# Finding the pressure that gives Y2MgGeS6 (P-6m2) a target mean nearest-neighbour distance

For Y2MgGeS6 (P-6m2), we look for the pressure giving a mean nearest-neighbour distance of 2.504 Å, accepting results within 0.006 Å. The calculations use PET-MAD-S 1.6 in UPET. No intermediate settings are available, as runs are limited to 0, 2, 4 and 8 GPa.

We start at 8 GPa, which gives 2.413 Å. At this point the result is too low. It is known that pressure usually brings the atoms closer together, so the search moves to 4 GPa, obtaining 2.457 Å. A linear estimate from the last two results puts the target at roughly -0.3 GPa, so the next run is at 0 GPa. It gives 2.516 Å. The runs at 0 GPa and 4 GPa fall on either side of the target. A run at 2 GPa, which lies between them, yields 2.484 Å. The workflow reports no suitable setting. The target, 2.504 Å, falls between the results of the adjacent settings 0 GPa and 2 GPa, and neither is within the tolerance. 0 GPa is the closer, giving 2.516 Å. A linear estimate puts the crossing at about 0.8 GPa.